## Selection by ionisation energy among films that contain magnesium

The task is to find which of 11 films that contain magnesium has an ionisation energy of 8.66 eV, within 0.20 eV. The ionisation energy is calculated for one candidate at a time with PBE in GPAW. For each candidate, the band gap is available from earlier work and is summarised here.

\begin{tabular}{lrrr}
\hline
candidate & crystal structure & film & band gap (eV) \\
\hline
Na2MgPb(10-10) & P6\_3/mmc & 4.5 Å & 0.167 \\
MgZn3O4(11-20) & P3m1 & 4.9 Å & 1.867 \\
MgTiO3(100) & C2/m & 12.7 Å & 3.398 \\
MgZnF4(100) & Cmmm & 10.1 Å & 4.115 \\
Mg2Zn8Te5S5(11-20) & – & 8 Å, Te at the surface & 2.279 \\
MgZnTe2(100) & Pmn2\_1 & 6.7 Å & 2.333 \\
MgTa2O6(001) & P4\_2/mnm & 13.9 Å & 2.779 \\
MgZn2O3(010) & Imm2 & 4.9 Å & 1.854 \\
MgTiCu2O4(010) & C2/m & 6.1 Å & 1.555 \\
MgZn2SeS2(100) & I-4m2 & 4.0 Å & 2.654 \\
LiMgP(10-10) & P-62m & 17.0 Å & 0.445 \\
\hline
\end{tabular}

Previous results for films that contain magnesium point to a common tendency, namely that a larger band gap mostly accompanies a higher ionisation energy. This informs the choice.

For MgZnTe2(100), the first candidate, the calculation gave 5.58 eV. Too low. Following the rule of thumb, MgZnF4(100) was chosen next for its larger band gap of 4.115 eV, and it gave 8.72 eV. This identifies the crystal in question, and no further candidates were examined.